Biaxial strain in the (001) plane required for a target volume per atom in CuBr (P4/nmm)

For CuBr (P4/nmm), the biaxial strain in the (001) plane is sought at which the volume per atom equals 20.596 Å³ to within 0.010 Å³. The runs are done with PET-OMat-S+D3(BJ) in UPET. Runs are available only at 0, +0.75, +1.5 and +2.25 %.

Starting at 0 % gives a value of 20.503 Å³. So far the value was too low. The next setting, +0.75 %, lies on the side indicated by the fact that stretching a crystal usually gives it more volume. Its result was 20.598 Å³. This lies within the tolerance of the target, so the search ends. The runs, interpolated, put exactly 20.596 Å³ at about +0.734 %.